The search covers 8 films that contain indium, with a target band gap of 0.52 eV and a tolerance of 0.05 eV. Calculations are made with PBEsol in the unnamed code, one candidate at a time.

Earlier calculations give the following values of mean nearest-neighbour distance for the candidates.

| candidate | crystal structure | film | mean nearest-neighbour distance (Å) |
|---|---|---|---|
| Ba5In6Pb9(0001) | – | 14 Å, In at the surface | 3.3584 |
| Ga4InP5(11-20) | R3m | 7.8 Å | 2.3505 |
| In20Sb2As3P15(11-20) | – | 10 Å, Sb at the surface | 2.5441 |
| Ga2In2AsN3(11-20) | R3m | 5.3 Å | 2.0093 |
| In20As3P15N2(11-20) | – | 10 Å, N at the surface | 2.4649 |
| AlInSbAs(11-20) | P3m1 | 13.0 Å | 2.5421 |
| Li2InSbSe4(100) | I-4m2 | 13.9 Å | 2.6886 |
| La2ScInO6(010) | P2_1/c | 5.7 Å | 2.0851 |

Earlier results for films that contain indium show that those with a larger mean nearest-neighbour distance mostly have a smaller band gap. This is used to guide the choice of candidates.

A band gap of 0.00 eV is obtained for Ba5In6Pb9(0001), the first candidate. Too low. A smaller mean nearest-neighbour distance is chosen next, that of In20Sb2As3P15(11-20) (2.5441 Å), which yields 0.89 eV. The result is too high. Li2InSbSe4(100), whose mean nearest-neighbour distance is larger at 2.6886 Å, follows and gives 0.00 eV. No crystal meeting the target of 0.52 eV was found. The results and the search rule place the required mean nearest-neighbour distance in the interval from 2.5441 Å to 2.6886 Å, and this interval is not reached by any candidate not yet computed. The result closest to it was that of In20Sb2As3P15(11-20), with 0.89 eV.